Which of 11 crystals of space group P4mm has an effective electron mass of 0.42 mₑ, within 0.02 mₑ? To find out, I calculated the effective electron mass with r2SCAN in GPAW for one candidate after another.

For reference, this table shows the band gap of each candidate from earlier calculations.

```
candidate,band gap (eV)
MgHfO3,2.663
ZrTiGe2O6,1.716
BaSrTi2O6,2.244
YScIn2N4,1.012
Rb2Li2SeS,3.160
K2Cu2TeSe,0.937
Ba2ZrTiO6,2.828
Na2Cu2TeSe,0.724
ZrHfGe2O6,1.661
ZrSnO3,1.598
MgSnO3,1.936
```

Earlier results show that, among crystals of space group P4mm, a larger band gap mostly goes with a larger effective electron mass. This guided which candidate I tried next.

The search began with ZrSnO3, which gave an effective electron mass of 0.33 mₑ. Too low. I picked MgSnO3 next, with a larger band gap of 1.936 eV, and obtained 0.25 mₑ. MgSnO3 did not follow the rule of thumb: its result moved away from the target. So the band gap is only part of the picture, and the search continued. Since the result was too low, the next candidate needed a larger band gap. I chose MgHfO3, with 2.663 eV, and got 0.42 mₑ. This crystal is the one I was looking for, so the search ends here.